Which of 10 crystals that contain silver has a mean nearest-neighbour distance of 2.4672 Å, within 0.0200 Å? We calculate the mean nearest-neighbour distance with SevenNet-l3i5 in SevenNet 0.13.0, one candidate at a time. The table below lists the mean atomic mass of each candidate, which is already known:

\begin{tabular}{lrr}
\hline
candidate & structure & mean atomic mass (u) \\
\hline
Al2CuAgO4 & P-6m2 & 36.17 \\
MgAg2SnS4 & Ama2 & 60.87 \\
Ag2HgSnS4 & Ama2 & 82.91 \\
AlAgPtRu2 & I4mm & 106.41 \\
NiAg2Sn & Pmn2\_1 & 98.29 \\
CsK3Ag4F12 & P422 & 45.48 \\
CuAgIrRu & P4mm & 116.18 \\
Al3Co2Ag2 & Cm & 59.22 \\
AgNbO3 & cubic perovskite & 49.75 \\
Cu3Ag3Sn2 & Pmm2 & 93.96 \\
\hline
\end{tabular}

To choose among the candidates, the search uses what earlier results show for crystals that contain silver, namely that a higher mean atomic mass mostly comes with a larger mean nearest-neighbour distance. We begin with Cu3Ag3Sn2 and obtain 2.7843 Å. This is too high, so the next candidate has a lower mean atomic mass: MgAg2SnS4, with 60.87 u. It gives 2.4682 Å. This value meets the target of 2.4672 Å, so the search has found its crystal.